For TiMoN2 (P-6m2), the biaxial strain in the (0001) plane is sought at which the density equals 7.28 g/cm³ to within 0.01 g/cm³. The runs were made in Quantum ESPRESSO 7.5 with PBE. The choice of setting is confined to -0.8, 0, +0.8 and +1.6 %, as runs cannot be performed anywhere else.

A first run was made at 0 %, giving 7.19 g/cm³.
It is known that stretching a crystal usually lowers its density. As the current value is too low, -0.8 % is chosen for the next run, and a value of 7.28 g/cm³ is obtained.
This agrees with the target of 7.28 g/cm³ within the tolerance. The search is therefore completed, after two runs.